Which of 10 crystals of three elements has a mean nearest-neighbour distance of 2.2549 Å, within 0.0400 Å? We calculated the mean nearest-neighbour distance with PBE in VASP 6.6.1, one candidate at a time. The table lists the mean atomic mass of each candidate, which was already known.

| candidate | mean atomic mass (u) |
|---|---|
| AlGaO3 (P6_3/mmc) | 29 |
| ZrSi4Ge5 (R3m) | 57 |
| LaZnGa (P-6m2) | 91 |
| ZrHf4N5 (Immm) | 88 |
| MoTeO6 (Cmcm) | 40 |
| Fe4AsP (P4mm) | 55 |
| Al5AuW2 (P4/mmm) | 87 |
| ScNbTe2 (P-3m1) | 98 |
| Zn8Se3S5 (P3m1) | 58 |
| In4SbP3 (Amm2) | 84 |

For crystals of three elements, earlier results show that the mean nearest-neighbour distance is mostly larger where the mean atomic mass is higher. The search made use of this.

The first calculation, for MoTeO6, gives 1.9009 Å. To raise the result, we chose Zn8Se3S5, whose mean atomic mass is higher (58 u). This gives 2.3841 Å. A linear estimate places the target near a mean atomic mass of 53 u. The closest remaining candidate is Fe4AsP, with 55 u, which gives 2.2802 Å. It is therefore the crystal we were looking for. The search took three runs.